## On the choice of biaxial strain in the (001) plane that gives BaZr2PbO6 (Pmm2) a desired volume per atom

We ask what biaxial strain in the (001) plane brings the volume per atom of BaZr2PbO6 (Pmm2) to 14.57 Å³, allowing a deviation of 0.02 Å³. The answer is sought through calculations with PBEsol in VASP 6.6.1. The calculations, however, can be carried out only at the settings -3, -2, -1 and 0 %, and the answer must therefore be sought among these values.

The search opens with a run at -3 %, which gives 14.21 Å³. It is known that stretching a crystal usually gives it more volume. With the current value too low, this fixes the side on which the search must continue, and the run with -2 % returned 14.28 Å³. The direction was right but the step too small, so the next run is made further on, at -1 %, and gives 14.40 Å³. Taking the last two results as lying on a straight line gives an estimate of about +0.4 % for the target. The closest setting available is 0 %, where the calculation gives 14.56 Å³. The value is within the tolerance, so the search stops at this point.